Sought is the biaxial strain in the (001) plane at which MgGa2GeN4 (Pmm2) has a mean nearest-neighbour distance of 1.8920 Å (within 0.0009 Å). Calculations with PBEsol in Quantum ESPRESSO 7.5 are used for this. Only the settings -2, -1, 0, +1 and +2 % can be used for the runs.

At -1 %, a value of 1.8824 Å is found in the first run. It is known that stretching a crystal usually moves its atoms apart. With the current value too low, the search was therefore moved to 0 %, which gave 1.8870 Å. About +1.1 % is obtained as a linear estimate from the last two runs. +1 % is the nearest setting available, and 1.8914 Å is found there. Since the tolerance is satisfied, the search stops at this point, after three runs.